Choosing the pressure that gives Ti4O5 (I4/m) a target lattice parameter c

The pressure is varied until the lattice parameter c of Ti4O5 (I4/m) lies within 0.003 Å of 4.158 Å. The lattice parameter c is obtained with PBE in VASP. Only the settings 0, 3, 6 and 12 GPa are available for calculation.

At 6 GPa, the first run yields 4.142 Å. The last result was too low. The relevant physical fact is that pressure usually shortens the lattice parameters. Accordingly, 0 GPa was chosen next. This run gave 4.175 Å. A linear estimate from the last two runs places the target near 3.1 GPa. The run at 3 GPa, the nearest available setting, gives 4.158 Å. This is within the tolerance. The search is complete.